We are looking for a crystal with a defect formation energy of 4.1 eV, within 0.1 eV, among 9 point defects in crystals that contain nitrogen. The defect formation energy of each candidate is calculated with PBEsol in the unnamed code, one by one. Earlier calculations already give the outward shift of the neighbours of each candidate, as listed below.

```
candidate    crystal structure                                                     defect  mean outward shift of neighbours (Å)
In6PN5                    P3m1                  N vacancy (site 4 of 5), cell of 35 atoms                                -0.073
Y2ScInN4                  C2/m                               In vacancy, cell of 31 atoms                                 0.140
Zr4BrN4Cl3                   –          Cl vacancy (site 1 of 2), sheet, cell of 35 atoms                                 0.077
AlW2N                 P6_3/mmc                               Al vacancy, cell of 31 atoms                                 0.000
Nb4WCN4                   P3m1                 Nb vacancy (site 2 of 4), cell of 39 atoms                                 0.087
ScHf6N8                  Fm-3m                        Sc-on-Hf antisite, cell of 30 atoms                                 0.017
ZrHfTi2N4                 C2/m  N vacancy (next to 2 Hf, 3 Ti and 1 Zr), cell of 31 atoms                                 0.074
ZrTiN2                  P4/mmm        N vacancy (next to 2 Ti and 4 Zr), cell of 31 atoms                                 0.055
ZrHf2TiC2N2             P4/mmm                               Ti vacancy, cell of 31 atoms                                 0.137
```

The choice is guided by a pattern seen earlier in point defects in crystals that contain nitrogen. Those whose outward shift of the neighbours is larger mostly have a higher defect formation energy. The search begins with the Ti vacancy in ZrHf2TiC2N2, giving 4.7 eV. That is too high, so the next pick has a smaller outward shift of the neighbours: the Cl vacancy in Zr4BrN4Cl3, at 0.077 Å. It gives 4.1 eV. This is the crystal we were looking for.